### A target work function among films with (100) faces

Which of 11 films with (100) faces has a work function of 5.2 eV, within 0.1 eV? Calculations with LDA in GPAW 26.7.0, one candidate at a time, can find out. Previous calculations supply the mean nearest-neighbour distance for all of the candidates, collected here.

```
candidate        crystal structure                     film  mean nearest-neighbour distance (Å)
Nb2W3Mo2(100)                 C2/m                   14.8 Å                               2.6727
Pt4Si2GePb(100)                  –   7 Å, Pb at the surface                               2.4237
K2NiAs2(100)                  Cmcm                    9.6 Å                               2.6455
MnGaSn(100)                 P4/nmm                    4.0 Å                               2.5187
BeGaAgS3(100)                  P-1                    4.9 Å                               2.1768
Ga3Ru(100)                P4_2/mnm                    9.6 Å                               2.4363
Hf2Ta3(100)                   C2/m                    6.9 Å                               2.7173
MnP(100)                         –    8 Å, P at the surface                               2.2200
NiGe(100)                     Pnma                    7.9 Å                               2.3217
Na2AlTlSi2(100)                  –   8 Å, Tl at the surface                               2.6995
TaW3Si3Ge2(100)                  –  12 Å, Ta at the surface                               2.5299
```

Guided by earlier results for films with (100) faces, the search relies on the finding that those with a larger mean nearest-neighbour distance mostly show a smaller work function.

To begin, Hf2Ta3(100) is calculated. Its work function is 3.5 eV. Below the target, then. Next in line is MnP(100), chosen for its smaller mean nearest-neighbour distance of 2.2200 Å, and it gives 5.2 eV. This is the crystal the search was looking for, found after two runs.